At which biaxial strain in its plane does the mean nearest-neighbour distance of Bi2Te3 (single layer) come to 3.072 Å? The tolerance is 0.001 Å. Runs are done with PBEsol in VASP 6.6.1. The choice is limited to -1, 0, +1 and +2 %. Runs at other settings are not possible.

First setting 0 %. The value comes out as 3.080 Å. Current value: too high. Since stretching a crystal usually moves its atoms apart, the search moves toward -1 %. The run at -1 % gives 3.072 Å. This is close enough. The search is complete after two runs.